## Search among crystals of space group Pa-3 for a given bulk modulus

A crystal with a bulk modulus of 122 GPa (tolerance 4 GPa) is sought among 11 crystals of space group Pa-3. Each candidate is calculated in turn, using PET-OMAD-S in UPET. Earlier calculations give the volume per atom of all candidates. They are collected in the following table.

| candidate | volume per atom (Å³) |
|---|---|
| OsSe2 | 17.416 |
| NiAs2 | 15.594 |
| PdSb2 | 22.526 |
| RhSe2 | 17.876 |
| PtBi2 | 25.273 |
| FeS2 | 12.587 |
| MgTe2 | 28.551 |
| FeSe2 | 15.321 |
| RuSe2 | 17.235 |
| CdSe2 | 24.051 |
| AlAs | 20.981 |

For crystals of space group Pa-3, a larger volume per atom has mostly been found together with a lower bulk modulus in earlier results. The next candidate was selected on this basis.

For PtBi2, taken first, the bulk modulus is found to be 88 GPa. The value falls short of the target. A smaller volume per atom is chosen, that of AlAs (20.981 Å³), giving 67 GPa. AlAs does not follow the rule of thumb: its result moved away from the target. Factors besides the volume per atom matter. Search continued. To raise the value, FeSe2 is calculated (volume per atom 15.321 Å³, smaller): 137 GPa. From a straight line through the latest two points, a volume per atom of about 16.534 Å³ is expected. RuSe2 (17.235 Å³) is calculated next: 144 GPa. The result for RuSe2 moved away from the target, against the rule of thumb. The volume per atom is therefore not all that counts. The search is continued. Since the result is too high, RhSe2 follows, its volume per atom being larger at 17.876 Å³. It gives 125 GPa. The crystal sought is therefore this one. No further candidates were examined.